# Finding the biaxial strain in the (11-20) plane that gives HfTaNi6 (P-6m2) a set density

We look for the biaxial strain in the (11-20) plane that brings the density of HfTaNi6 (P-6m2) to 12.322 g/cm³, to within 0.020 g/cm³, with PBEsol calculations run in SIESTA 5.4.2. Only -1, 0, +1 and +2 % are available as settings for the runs.

A first calculation at 0 % yields 12.207 g/cm³. The value so far is too low. Since stretching a crystal usually lowers its density, the next setting is -1 %, which gives 12.331 g/cm³. The result is close enough to 12.322 g/cm³, and the search ends here. Exactly 12.322 g/cm³ would require about -0.93 %, by interpolation between the runs.